## Biaxial strain in the (0001) plane as a means of setting the in-plane stress of Mg (hcp)

This study identifies, by calculation, the biaxial strain in the (0001) plane required for the in-plane stress of Mg (hcp) to equal 1.187 GPa within 0.200 GPa. All runs use PET-OMAD-S as implemented in UPET 0.3.1. No settings other than -3, -1.5, +1.5 and +3 % were included in the calculations.

An initial run at −1.5 % yields −1.274 GPa.

The present value is too low. Because more stretching needs more tensile stress, the appropriate next setting is +3 %, and this yields 1.953 GPa.

A straight line through the last two runs reaches the target at approximately +1.9 %. The nearest available setting, +1.5 %, gives 1.062 GPa.

Agreement with 1.187 GPa is thus achieved within the tolerance, concluding the search after three runs.